Which of the 12 crystals of space group C2/m reaches a Fermi velocity of 10.818 ×10⁵ m/s, within 0.300 ×10⁵ m/s, follows from calculations with PBEsol in VASP, run for one candidate at a time. Earlier calculations provide the mean nearest-neighbour distance of every candidate. The table shows these values.

```
candidate,mean nearest-neighbour distance (Å)
NiRu,2.5221
GaInSbP,2.7694
AlPb,2.9785
Cu2AgIr,2.6098
RhIr3,2.6905
In3Au,2.8769
Mn2PdPt,2.6548
TaNbW2,2.7509
CoPt,2.5532
ZrNbRe2,2.7546
Fe2PdPt,2.6444
FeCo3,2.4405
```

Among crystals of space group C2/m, a larger mean nearest-neighbour distance mostly goes with a higher Fermi velocity, according to earlier results. The search uses this to choose candidates.

The first candidate is Mn2PdPt. Its Fermi velocity is 3.580 ×10⁵ m/s. The result falls short of the target. The search moves to a larger mean nearest-neighbour distance and takes AlPb (2.9785 Å), which gives 11.223 ×10⁵ m/s. The result exceeds the target. The search moves to a smaller mean nearest-neighbour distance and takes In3Au (2.8769 Å), which gives 9.614 ×10⁵ m/s. The search ends without a match. The results so far and the rule that guides the search place the wanted crystal at a mean nearest-neighbour distance between 2.8769 Å and 2.9785 Å, but no untried candidate falls in that range. The closest result belongs to AlPb, at 11.223 ×10⁵ m/s.